We calculate the formation energy of 13 crystals that contain tantalum one by one with PBE in Quantum ESPRESSO until one lands within 0.100 eV/atom of -2.656 eV/atom.

The following table gives the mean nearest-neighbour distance of the candidates, taken from earlier calculations.

```
candidate,mean nearest-neighbour distance (Å)
Ti3TaSi3Ge (Pm),2.5029
TaMo (CsCl type),2.7952
TaWN2 (P-6m2),2.2123
TaN (zinc blende),2.0602
ZrTa2CN2 (Cm),2.1182
HfTaNi6 (P-6m2),2.5320
Cs4TaBiF12 (P-3m1),2.3007
TaNb (Cmme),2.8676
TaAgO3 (R-3c),2.0953
NaLiTa2O6 (R32),2.0335
MgTaHg6 (P-6m2),3.0122
Ta2CN (C2/m),2.2029
Na2TaNbO6 (P4/mmm),2.1504
```

For crystals that contain tantalum, earlier results link a larger mean nearest-neighbour distance to a higher formation energy in most cases, and the search follows this trend.

1. The first candidate is Ta2CN, with a formation energy of -0.806 eV/atom.
2. Above target. Next comes NaLiTa2O6, with a smaller mean nearest-neighbour distance (2.0335 Å), and the result is -2.652 eV/atom.

That value meets the target, which identifies this crystal and ends the search.